The workflow varies the biaxial strain in the (001) plane for Mo2SeS3 (Imm2). It stops when the calculated volume per atom is within 0.070 Å³ of 18.362 Å³. All runs use PBE+D3(BJ) in VASP 6.6.1. Calculations are restricted to the settings -1.5, 0, +1.5 and +3 %.

At 0 %, the first run gives 17.891 Å³.

The current value is too low. It is known that stretching a crystal usually gives it more volume. The search therefore moves to +3 %, which gives 18.821 Å³.

Fitting a straight line to the last two runs gives an estimate of +1.5 %. The run is made at +1.5 %, the nearest available setting. The result is 18.353 Å³.

The run at +1.5 % gives 18.353 Å³. This meets the target of 18.362 Å³. The search took three runs.

All runs from this workflow are collected in the following table. They appear in the order of execution.

```
strain (%)	volume per atom (Å³)
0	17.891
3	18.821
1.5	18.353
```